**Selecting from crystals of three elements by volume per atom**

Among 11 crystals of three elements, we seek one whose volume per atom is 15.34 Å³, to within 0.60 Å³. Runs in VASP with PBEsol give the volume per atom candidate by candidate.

Already known for each candidate is the mean atomic mass, listed here:

| candidate | structure | mean atomic mass (u) |
|---|---|---|
| Al4As3N | Amm2 | 43.3 |
| PtIr3Ge4 | Pm | 132.8 |
| Na3SbO3 | I-43m | 34.1 |
| Cd3PbSe4 | Pm-3m | 107.5 |
| SrCr7O12 | Im-3 | 32.2 |
| InPd2As | Pmn2_1 | 100.6 |
| Zn3Ga2Pt3 | Pmm2 | 115.1 |
| Si4Sn3Pb9 | P3m1 | 145.8 |
| LiTiO2 | I4_1/amd | 21.7 |
| Al5CuRu4 | P-6m2 | 60.3 |
| KFe2As2 | I4/mmm | 60.1 |

Among crystals of three elements, earlier results show that a higher mean atomic mass mostly goes with a larger volume per atom. This guides the choice.

The first candidate is Zn3Ga2Pt3, with a volume per atom of 14.50 Å³.

The result falls short of the target. We move to a higher mean atomic mass and pick PtIr3Ge4 (132.8 u), which gives 15.58 Å³.

This is the crystal sought. The search takes two runs in all.